The task is to find, among 12 crystals that contain zinc, a crystal with a formation energy of -0.8451 eV/atom, to within 0.0800 eV/atom, calculating one candidate at a time with LDA in SIESTA 5.4.2. The earlier calculations give us the mean nearest-neighbour distance of every candidate, as the table shows:

| candidate | mean nearest-neighbour distance (Å) |
|---|---|
| MgZn6O7 (C2/m) | 2.10 |
| ZnCd3Pt3Sn (Pmm2) | 2.77 |
| Zn3SeS2 (Cc) | 2.33 |
| ZnCdGeO4 (Imma) | 1.96 |
| MgZnW2O8 (P2) | 1.87 |
| ZnSO4 (F-43m) | 1.54 |
| MgZn2S3 (R3m) | 2.33 |
| MgZn3HgS5 (R3m) | 2.35 |
| ZnCdTe2 (P3m1) | 2.67 |
| Zn2Si (antifluorite) | 2.49 |
| ZnCd3Se4 (Cm) | 2.52 |
| ZnAu2 (cubic Laves) | 2.81 |

Earlier results for crystals that contain zinc show that a larger mean nearest-neighbour distance mostly goes with a higher formation energy, and we use that to pick the next candidate.

1. The first candidate is Zn2Si, with a formation energy of 0.2044 eV/atom.
2. We're above the target, so we pick ZnCdGeO4, whose mean nearest-neighbour distance of 1.96 Å is smaller. That gives -1.6626 eV/atom.
3. Following a straight line through the last two results lands at a mean nearest-neighbour distance near 2.19 Å. MgZn6O7, at 2.10 Å, is the nearest remaining match, and it gives -1.9186 eV/atom.
4. The rule of thumb let us down with MgZn6O7, whose result moved away from the target. The mean nearest-neighbour distance is only part of the picture, and we continue. We're below the target, so we pick Zn3SeS2, whose mean nearest-neighbour distance of 2.33 Å is larger. That gives -0.7755 eV/atom.

So the search stops here, since this crystal is the one we were after, found after four runs.